## Exercise: choosing among crystals of the NiAs type by volume per atom

Which of these 9 crystals of the NiAs type reaches a volume per atom of 20.633 Å³, within 0.300 Å³? Candidates are calculated singly with PBEsol in VASP 6.6.1.

The candidates, with their known mean atomic mass:

```
candidate  mean atomic mass (u)
MgAu                        111
YN                           51
CoSe                         69
MgS                          28
CoS                          45
GaPb                        138
GdN                          86
GeC                          42
CoTe                         93
```

Earlier results for crystals of the NiAs type show that a higher mean atomic mass mostly goes with a larger volume per atom. This guides the choice.

We start with GeC: 10.458 Å³. This is too low, so a crystal with a higher mean atomic mass comes next: MgAu, with a mean atomic mass of 111 u. It gives 20.468 Å³. Its value matches 20.633 Å³ within the tolerance, so this is the crystal looked for.